## Crystals of space group Pmm2: finding a crystal by its formation energy

Task: pick out, from 9 crystals of space group Pmm2, one with a formation energy of −2.41 eV/atom (within 0.10 eV/atom). The formation energy comes from PBE runs in VASP, one crystal per run.

Earlier calculations give the mean nearest-neighbour distance of each candidate. They are listed below.

```json
[
  {"candidate": "LiInTeO", "mean nearest-neighbour distance (Å)": 2.319},
  {"candidate": "Nb2O5", "mean nearest-neighbour distance (Å)": 1.927},
  {"candidate": "Ta3Mn3Sb2", "mean nearest-neighbour distance (Å)": 2.603},
  {"candidate": "CuAuSnBi", "mean nearest-neighbour distance (Å)": 2.722},
  {"candidate": "HfVW2Si4", "mean nearest-neighbour distance (Å)": 2.565},
  {"candidate": "SnPbTeS", "mean nearest-neighbour distance (Å)": 2.943},
  {"candidate": "BaSnAsI", "mean nearest-neighbour distance (Å)": 3.015},
  {"candidate": "NiCuAg4Sn2", "mean nearest-neighbour distance (Å)": 2.817},
  {"candidate": "HfTiGe2O6", "mean nearest-neighbour distance (Å)": 1.962}
]
```

For crystals of space group Pmm2, earlier results link mean nearest-neighbour distance and formation energy. Where the mean nearest-neighbour distance is larger, the formation energy is mostly higher too. That steers the search.

Our first choice is SnPbTeS. The calculation gives −0.35 eV/atom.

A smaller mean nearest-neighbour distance should bring the value down. So we try LiInTeO, at 2.319 Å. The result is −0.95 eV/atom.

That is too high. So we pick a crystal with a smaller mean nearest-neighbour distance: Nb2O5, whose mean nearest-neighbour distance is 1.927 Å. It gives −2.65 eV/atom.

The last two results, joined by a straight line, point to a mean nearest-neighbour distance of roughly 1.982 Å. Next: HfTiGe2O6 (1.962 Å), result −2.27 eV/atom.

Consider where the search has led. The rule we followed, together with the results, puts the mean nearest-neighbour distance of the wanted crystal between 1.927 Å and 1.962 Å. We have no untried candidate in that range, so the search stops. Of all the results, that of HfTiGe2O6 came nearest, at −2.27 eV/atom.